# Selecting from crystals that contain selenium for a required density

This section describes a search over 10 crystals that contain selenium. The target is a density of 5.54 g/cm³, with a tolerance of 0.10 g/cm³, and each density is computed with PBEsol in VASP, one candidate at a time.

Below are the candidates together with their known mean atomic mass.

```
candidate       structure  mean atomic mass (u)
Cd5HgSe6            P-3m1                   103
Sn4Pb6Te6SeS3          C2                   133
WSnSe5               I4mm                   100
CdSeO3               R-3c                    48
Mg3Pb2SeS4           Imm2                    69
Mg2Zn3CdTe2Se4         Cm                    77
Sn4SeS3              R-3m                    81
Zn3HgSe4            P-4m2                    89
Pd2Bi2TeSe           P2_1                   140
Zn3Hg5Se4S4            Cm                   103
```

For crystals that contain selenium, earlier calculations show that the density is mostly higher where the mean atomic mass is higher. We made use of this trend when choosing candidates.

The first candidate is Zn3HgSe4, and its density comes out as 6.18 g/cm³. The result is above the target. We therefore pick Sn4SeS3, whose mean atomic mass is lower at 81 u, and obtain 5.55 g/cm³. That matches the target of 5.54 g/cm³, and the search stops after two runs.